### Data for crystals of three elements: locating a given density

Calculations with GFN1-xTB in tblite 0.8.0 are used to find, among 13 crystals of three elements, one whose density is 5.4 g/cm³ within 0.2 g/cm³. Candidates are taken one at a time. The table below gives the known mean atomic mass of each candidate.

| candidate | structure | mean atomic mass (u) |
|---|---|---|
| Ga4SbAs3 | Amm2 | 78 |
| Ag4BrCl3 | P4/mmm | 77 |
| In4BP5 | Cm | 62 |
| Si3Ge2Sn | P3m1 | 58 |
| In3BP4 | P-43m | 60 |
| Si4PbC5 | I-4m2 | 38 |
| Ga2InAs3 | C222 | 80 |
| VW3S8 | Pmm2 | 72 |
| W4Se5S3 | Pm | 102 |
| AlIn3P4 | R3m | 62 |
| SiGe5Sn4 | R3m | 87 |
| W4Se3S5 | Cm | 94 |
| Ga2CdO4 | spinel | 45 |

The choice is guided by earlier results for crystals of three elements: within that group, those with a higher mean atomic mass mostly show a higher density.

The first candidate is Ga4SbAs3, with a density of 5.1 g/cm³. That falls short, so the next candidate is SiGe5Sn4, with a higher mean atomic mass of 87 u. The calculation gives 5.3 g/cm³. Being within the tolerance, this crystal satisfies the search, and no further candidates are examined.